The minimum direct gap of Al2Ga2SbAs3 (Fmm2) should come to 0.456 eV, within 0.010 eV. The shear strain between [001] and [010] that achieves this is sought with PBEsol in VASP. At 0, +1.8, +3.6 and +5.4 % a run is possible, and at no other setting.

A first calculation at 0 % returns 0.651 eV. Already at an end of the range, the first run gave a value that is too high. That leaves settings on one side only. Next is +1.8 %, which gives 0.622 eV. That step moved toward the target, not far enough. A run at +3.6 % yields 0.540 eV. A straight line through the last two runs reaches the target near +5.4 %. The nearest available setting is +5.4 %, which gives 0.451 eV. Here the search ends, since the result is within the tolerance.